Which of 13 crystals that contain iodine had a minimum direct gap of 3.705 eV, within 0.100 eV? The minimum direct gap was calculated for one candidate at a time with PBE in GPAW 26.7.0. The formation energy of the candidates had been calculated before, and the values appear in the table below.

| candidate | formation energy (eV/atom) |
|---|---|
| Cs3IBr2 (P-6m2) | -1.7884 |
| BaI2 (Pnma) | -1.9528 |
| RbGeIBr2 (P4/mmm) | -1.0805 |
| Tl2SnPbICl5 (Pmmm) | -0.9413 |
| CaMgAsI (Pmm2) | -0.9239 |
| InI (P6_3/mmc) | -0.5344 |
| Cs2InAuI6 (Pmn2_1) | -0.9392 |
| Cu2IF (Pmc2_1) | -0.5751 |
| Cs4HI2F (Cmmm) | -1.4701 |
| Zr2Fe2AsI (R3m) | -0.3232 |
| KAgIBr (R3m) | -1.0012 |
| CsRbLi4I6 (C2/m) | -1.4276 |
| InI (zinc blende) | -0.4832 |

This rule held for crystals that contain iodine in earlier results: those with a higher formation energy mostly had a smaller minimum direct gap. It shaped the order of the search. The first candidate was Cs4HI2F, with a minimum direct gap of 3.188 eV. That was too low, so the next candidate had a lower formation energy: Cs3IBr2, with -1.7884 eV/atom. It gave 3.717 eV. The match was close enough to 3.705 eV, and the search among the crystals ended with this one.